Target: density of Ba2ZnHgO4 (P2) equal to 6.33 g/cm³, tolerance 0.02 g/cm³. Variable: biaxial strain in the (100) plane. Method: PBE. Program: VASP 6.6.1. Runs are available only at the following settings: 0, +1.5, +3 and +4.5 %.

At 0 %, the calculated value is 6.58 g/cm³.

Because stretching a crystal usually lowers its density, and the value obtained so far is too high, the search moves to +3 %. This run gives 6.39 g/cm³.

The last two results, joined by a straight line, put the target near +3.9 %. The run is made at +4.5 %, the closest available setting, and gives 6.29 g/cm³.

The search ends without a setting that satisfies the tolerance. Adjacent settings +3 % and +4.5 % bracket the target of 6.33 g/cm³, but both miss it by more than the tolerance. +4.5 % comes closest, with 6.29 g/cm³. By linear interpolation, the target would be reached at about +3.9 %.